Dependence of the density of Mg4Zn3O7 (R3m) on biaxial strain in the (11-20) plane

To locate the biaxial strain in the (11-20) plane that brings the density of Mg4Zn3O7 (R3m) to 4.962 g/cm³ (tolerance 0.010 g/cm³), we carried out a series of CHGNet 0.3.0 calculations with the chgnet package. Calculations are available only at the following settings: -4.5, -3, -1.5 and 0 %.

An initial calculation at 0 % yields 4.877 g/cm³.

Because stretching a crystal usually lowers its density, a value that is too low indicates on which side the target lies. The next run was therefore made at -3 % and yielded 5.037 g/cm³.

The straight line through the last two points meets the target at roughly -1.6 %. We therefore ran -1.5 %, the nearest available setting, and obtained 4.959 g/cm³.

With the target of 4.962 g/cm³ reproduced within the tolerance, the search is complete.